The strain along [110] under uniaxial stress at which AlAs (zinc blende) attains a specified mean nearest-neighbour distance

For AlAs (zinc blende), the question is which strain along [110] under uniaxial stress yields a mean nearest-neighbour distance of 2.4736 Å, within 0.0010 Å. The answer is sought through SevenNet-l3i5 calculations performed with SevenNet. The runs were restricted to -3, -1.5, 0, +1.5 and +3 %, and no other settings can be evaluated.

At 0 %, the initial calculation yields 2.4832 Å.
At this stage the result is too high. It is known that stretching a crystal usually moves its atoms apart. The search therefore moves to -3 %, where the value is 2.4651 Å.
On a linear estimate from the last two runs, about -1.6 % is required. The run at -1.5 %, closest to this, gives 2.4738 Å.
The value is sufficiently close to the target of 2.4736 Å, and the search is complete after three runs.

All runs are summarised in the following table in chronological order.

| strain (%) | mean nearest-neighbour distance (Å) |
|---|---|
| 0 | 2.4832 |
| -3 | 2.4651 |
| -1.5 | 2.4738 |